The aim is to find, among 10 crystals that contain cadmium, one with a minimum direct gap of 0.79 eV to within 0.06 eV. Each candidate is calculated in turn with PBE in GPAW 26.7.0.

For each candidate, the volume per atom is known from earlier calculations and is shown below.

```
candidate    structure  volume per atom (Å³)
ZnCdHgS3          P3m1                  24.3
MgZn5Cd2Se8       P3m1                  25.4
ZnCdTe2         Pmc2_1                  32.5
Zn3CdS4           P3m1                  21.5
K4CdAs2           R-3m                  39.5
MgCdGe2O6           R3                  10.9
Ga2CdS4            I-4                  23.7
MgCd3Se4          Amm2                  28.9
MgCd2S3           Imm2                  24.9
MgCdHg2Te4        Pmm2                  35.9
```

In earlier results for crystals that contain cadmium, the volume per atom and the minimum direct gap mostly moved in opposite directions, with a larger volume per atom matching a smaller minimum direct gap. This informs which candidate comes next.

The first candidate is K4CdAs2, and its minimum direct gap comes out as 0.70 eV.

The result falls short of the target. We move to a smaller volume per atom and take MgCdHg2Te4 (35.9 Å³), which yields 0.27 eV.

MgCdHg2Te4 did not follow the expected trend: its result lies further from the target. Other factors besides the volume per atom matter, and the search continues. Since the value is below the target, we turn to MgCd3Se4, with a smaller volume per atom of 28.9 Å³. It returns 0.90 eV.

The straight line through the last two results reaches the target at a volume per atom of about 30.1 Å³. Next is ZnCdTe2, whose volume per atom of 32.5 Å³ is nearest, and the result is 0.80 eV.

That meets the target of 0.79 eV within the tolerance. The search ends here, after four runs.